The question here is which of 10 crystals that contain bromine has an effective electron mass of 0.7 mₑ, within 0.1 mₑ. The effective electron mass is calculated one candidate at a time with r2SCAN+rVV10 in VASP. Before these calculations, the crystal structures were relaxed with PBE+D3(BJ), which is another method. For each candidate, the band gap has been calculated before, and the values are given in the table below.

| candidate | band gap (eV) |
|---|---|
| Hf2BrN2Cl (R3m) | 2.3 |
| CuBiI2Br2 (P2/m) | 0.5 |
| Bi2I3Br3 (Cm) | 2.6 |
| SrPbAsBr (Pmm2) | 0.4 |
| ZrPbBr2O2 (P4mm) | 2.1 |
| In2BrClO2 (Pmm2) | 2.6 |
| AuBr (P4_2/ncm) | 1.8 |
| MgCdBr2Cl2 (Cm) | 4.0 |
| YTaIBr7 (P1) | 1.5 |
| InBrO (Pmmn) | 2.6 |

For crystals that contain bromine, previous calculations suggest that a larger band gap usually goes together with a smaller value of the effective electron mass. The search made use of this trend.

1. For the first candidate, In2BrClO2, the calculated effective electron mass is 0.3 mₑ.
2. This is too low, so the next candidate has a smaller band gap: AuBr, with 1.8 eV. It gives 0.7 mₑ.

This result is close enough to the target of 0.7 mₑ, so the search ends with this crystal after two runs.